We look for the biaxial strain in the (0001) plane that gives Li6CS (P-6m2) a density of 1.385 g/cm³, within 0.008 g/cm³, using PET-OMat-S calculations in UPET. You may choose from -1.5, 0, +1.5 and +3 %, and no other settings are possible.

Starting at 0 %, the result is 1.447 g/cm³. So far the result is too high, and it is known that stretching a crystal usually lowers its density. The search therefore continues with +3 % and obtains 1.368 g/cm³.

The target lies between the results at 0 % and +3 %, so the next run is at +1.5 %, between the two. It gives 1.408 g/cm³. In the end, neither +1.5 % nor +3 % gives a result within the tolerance, although 1.385 g/cm³ lies between their results and the two settings are neighbours. The closer one is +3 %, at 1.368 g/cm³. A straight line through both results hits the target near +2.4 %.